### Which of the crystals that contain lithium has the wanted maximum zone-centre phonon frequency without LO shift

To find a crystal with a maximum zone-centre phonon frequency without LO shift of 416.9 cm⁻¹, within 30.0 cm⁻¹, among 15 crystals that contain lithium, we calculate the maximum zone-centre phonon frequency without LO shift of the candidates one by one, with PET-OMat-S in UPET. Earlier calculations give the mean nearest-neighbour distance of each candidate, as listed below.

| candidate | mean nearest-neighbour distance (Å) |
|---|---|
| LiMg (CsCl type) | 2.96 |
| LiScTe2 (R-3m) | 2.96 |
| Li4PCl (R-3m) | 2.45 |
| Ba2NaLiBi2 (P-62m) | 3.36 |
| Li4SeS (R-3m) | 2.50 |
| Li3Mg5 (P3m1) | 3.07 |
| LiYGe (P6_3mc) | 2.72 |
| NaLiZr4O8 (F-43m) | 2.17 |
| LiAlCuAu (F-43m) | 2.64 |
| Li2PdO2 (Immm) | 1.97 |
| Li2CuBr2Cl (P3m1) | 2.59 |
| Li2Zn2AsP (R3m) | 2.52 |
| Li2TaPO6 (R-3) | 1.80 |
| Li4GaH4 (I4/m) | 1.97 |
| Li4InAgSn2 (R-3m) | 2.83 |

Among crystals that contain lithium, a larger mean nearest-neighbour distance has mostly gone with a lower maximum zone-centre phonon frequency without LO shift in earlier results. We use this to decide which candidate to try.

For Li4PCl, the first candidate, the maximum zone-centre phonon frequency without LO shift is 474.2 cm⁻¹. The result exceeds the target. Next comes Li2CuBr2Cl, with a larger mean nearest-neighbour distance of 2.59 Å, and it gives 344.8 cm⁻¹. Treating the last two results as lying on a straight line, we expect the target near a mean nearest-neighbour distance of 2.51 Å. We take Li4SeS, whose mean nearest-neighbour distance of 2.50 Å is closest, and get 396.6 cm⁻¹. That matches the target of 416.9 cm⁻¹, so this crystal is the one sought.